Finding the strain along a shortest lattice vector under uniaxial stress that gives GeS (single layer) a target electron affinity

At which strain along a shortest lattice vector under uniaxial stress does the electron affinity of GeS (single layer) come to 3.338 eV, within 0.004 eV? To answer this, PBE calculations are run in VASP at several settings. The set of settings for which runs can be carried out is fixed to -1.5, -0.75, 0, +0.75 and +1.5 %.

The first run, at +1.5 %, gives 3.294 eV.

With the first run at the edge of the available settings already too low, the search can only continue in one direction. It proceeds to 0 %, where the result is 3.341 eV.

That is close enough to the target of 3.338 eV, and the search stops after two runs.